Among 9 crystals that contain barium, one with a band gap of 2.4 eV ± 0.1 eV is sought. Each candidate is calculated in turn, using LDA in GPAW. The crystal structures were relaxed beforehand with PBEsol. Known mean atomic mass for all candidates:

| candidate | structure | mean atomic mass (u) |
|---|---|---|
| BaPd2As2 | P4/mmm | 100.0 |
| Ba2ZrSnO6 | Fm-3m | 58.1 |
| BaSnO3 | cubic perovskite | 60.8 |
| Ba2SrTi3O9 | Cm | 43.3 |
| BaGe2 | I4_1/amd | 94.2 |
| Ba2HfTiO6 | P4mm | 59.7 |
| BaGeO3 | P6_3mc | 51.6 |
| BaPd2P2 | P4/mmm | 82.4 |
| Ba2LaNbO6 | C2/m | 60.2 |

The choice relies on earlier results for crystals that contain barium: where the mean atomic mass is higher, the band gap is mostly smaller.

Candidate 1, Ba2ZrSnO6: band gap 4.1 eV.

A candidate with a higher mean atomic mass should bring the value down. The next one is BaGe2, whose mean atomic mass is 94.2 u, and it gives 0.0 eV.

The value is too low. BaSnO3, with a lower mean atomic mass of 60.8 u, comes next and gives 0.7 eV.

That is too low. Next comes a crystal with a lower mean atomic mass: Ba2HfTiO6, at 59.7 u. It gives 2.4 eV.

This is the crystal that was sought. The search ends.